The aim here is to find the biaxial strain in the (001) plane at which MgO (rock salt) has a static permittivity of 10.88, to within 0.10, using PBEsol in Quantum ESPRESSO. The calculations are limited to a fixed set of settings, namely 0, +0.8, +1.6 and +2.4 %.

At 0 %, the starting point, the result is 10.44. Next came +1.6 %, which gave 11.51. It was chosen because the first run, made at the outermost setting, had produced a value that was too low, leaving only the settings on one side. A linear estimate from the last two results puts the target near +0.66 %. We therefore run at +0.8 %, the closest available setting, and obtain 10.89. Since this lies within the tolerance, no further runs are needed.